A search over the strain along [0001] under uniaxial stress for a target band gap of Mg3ZnO4 (R-3m)

Using FLEUR at the LDA (VWN) level, I search for the strain along [0001] under uniaxial stress that brings the band gap of Mg3ZnO4 (R-3m) to 3.064 eV, with a tolerance of 0.006 eV. For the crystal structures, I relied on a prior relaxation performed with PBE. I could only run calculations at -0.5, 0, +0.5 and +1 %, so the answer is restricted to these settings.

I start at +1 % and obtain 2.986 eV.

My first result, obtained at one limit of the settings, was below the target. With only one direction left to explore, I ran +0.5 % next and obtained 3.025 eV.

A linear estimate from the last two points gives about 0.00 %. I therefore run at 0 %, the nearest available setting, and get 3.064 eV.

This matches the target of 3.064 eV within the tolerance, so I stopped the search after three runs.